# Biaxial strain in the (110) plane and the volume per atom of Sr2HfTiO6 (I4/m): locating a target value

Exercise: at which biaxial strain in the (110) plane does the volume per atom of Sr2HfTiO6 (I4/m) reach 12.94 Å³, within 0.03 Å³? We answer this with calculations using PBEsol+U in SIESTA. The runs can be done at 0, +1, +2 and +3 %. No other settings are possible.

First, a run at 0 %. This gives 12.76 Å³. We have a value that is too low. It is known that stretching a crystal usually gives it more volume. This points to +2 % as the next setting. That run gives 13.14 Å³. A linear estimate from the last two runs gives about +0.9 %. The nearest available setting is +1 %. There we get 12.95 Å³. At +1 % we get 12.95 Å³. This is close enough to 12.94 Å³. In total we made three runs.